Using VASP 6.6.1 with r2SCAN, the effective hole mass is calculated for candidates from 14 crystals that contain silicon, one at a time, until one reaches 3.602 mₑ within 0.100 mₑ. Each structure had already been relaxed with PBE, and these calculations were performed on the resulting geometries. The band gap of each candidate is known from earlier calculations and is listed below.

```
candidate              band gap (eV)
TiSiO4 (P-42_1m)                 2.0
Ti3Pt3SiGe2 (C222)               1.1
ZrHfSiGeO8 (I-4)                 4.6
Hf4TiSiGeSnO16 (Pmmm)            2.1
HfSi4PbN8 (P1)                   1.2
Si2Ge3Sn (Imm2)                  0.5
TiSi2SnO8 (Pmmn)                 2.2
Mg4SiSnO8 (C2/m)                 3.6
Si3CO8 (C2/m)                    3.6
CdSi2PbO7 (C2)                   1.4
ZrSi2GeO8 (P2/m)                 2.0
Si3Sn2C5 (P3m1)                  1.0
Hf2Si3C5 (R3m)                   1.0
Zr2TiSiO8 (I-4m2)                4.0
```

Among crystals that contain silicon, a larger band gap has mostly gone with a larger effective hole mass in earlier results. This trend is used to choose which candidate to try.

Starting with Hf2Si3C5 gives an effective hole mass of 0.493 mₑ. The value falls short of the target, so the next candidate should have a larger band gap. Zr2TiSiO8, at 4.0 eV, gives 4.308 mₑ. The result lies above the target. The next choice, Mg4SiSnO8, has a smaller band gap of 3.6 eV and gives 3.595 mₑ. The result is within tolerance of the target, which identifies this as the crystal sought.